We sought the pressure at which the Debye temperature of Zr (hcp) reaches 254 K within 1 K, using PBEsol calculations in VASP. Calculations are available only at the following settings: 0, 1.5, 3 and 4.5 GPa.

An initial calculation at 0 GPa yields 257 K. Since the initial calculation was performed at the extreme setting and already exceeded the target, the search could continue in one direction only. The setting 3 GPa was examined next and yielded 250 K. A linear estimate from the last two results places the target near 1.3 GPa. At the closest available setting, 1.5 GPa, we obtain 254 K. This agrees with the target of 254 K within the tolerance, and the search ends after three runs.